For Ga5As3N2 (C2), the share of As replaced by Sb is sought at which the density comes to 5.78 g/cm³ (within 0.02 g/cm³). Calculations with PBEsol in VASP 6.6.1 were used for this. It should be kept in mind that calculations are possible at 0, 33.3, 66.7 and 100 % and at no other settings.

A first calculation was made at 100 %, giving 6.19 g/cm³. 33.3 % was taken next, giving 5.93 g/cm³. This follows because the first run, made at an extreme setting, was too high, so only settings on one side were left. The last step went the right way but not far enough, so 0 % is tried next. It gives 5.78 g/cm³. That lies within the tolerance, and no further runs were needed.